**Search among films that contain sulfur by electron affinity**

Among 13 films that contain sulfur, a crystal with an electron affinity of 4.2 eV within 0.1 eV is sought. The electron affinity is calculated for one candidate at a time, with PBE+D3(BJ) in CP2K 2026.2. Structural relaxation had been carried out separately, with PBE, prior to these calculations. Values of band gap from earlier calculations are available for all candidates. They are given below.

| candidate | crystal structure | film | band gap (eV) |
|---|---|---|---|
| Ga2CS(11-20) | R3m | 7.0 Å | 0.982 |
| ZnCd2S3(11-20) | P3m1 | 4.1 Å | 2.312 |
| LaCuSO(100) | P4/nmm | 4.0 Å | 1.429 |
| Ba2S3(110) | I4_1md | 8.6 Å | 2.141 |
| SrS(110) | rock salt | 12.9 Å | 2.183 |
| Cs2SeC2SN2(100) | – | 8 Å, Se at the surface | 3.804 |
| AgGaS2(110) | I-42d | 8.2 Å | 1.610 |
| ZnHgS2(11-20) | R3m | 6.0 Å | 1.519 |
| Cs2C2SN2O(100) | – | 8 Å, O at the surface | 4.145 |
| Cs2TeC2SN2(100) | – | 8 Å, Te at the surface | 3.575 |
| CsCSN(100) | – | 8 Å, S at the surface | 4.026 |
| MgCdS2(11-20) | P3m1 | 6.2 Å | 2.558 |
| LiAlS2(11-20) | R3m | 5.7 Å | 2.002 |

A trend is known from earlier results for films that contain sulfur: a larger band gap mostly goes with a smaller electron affinity. It is applied here to guide the choice. A value of 1.1 eV is calculated for the first candidate, Cs2C2SN2O(100). With the result too low, AgGaS2(110) is calculated next, as its band gap of 1.610 eV is smaller. The value obtained is 4.4 eV. The last two results, joined by a straight line, point to a band gap of about 1.764 eV. The candidate LiAlS2(11-20), with 2.002 eV, lies closest and gives 4.2 eV. This result is close enough to 4.2 eV, and the crystal is taken as the one sought. In total, three runs were made.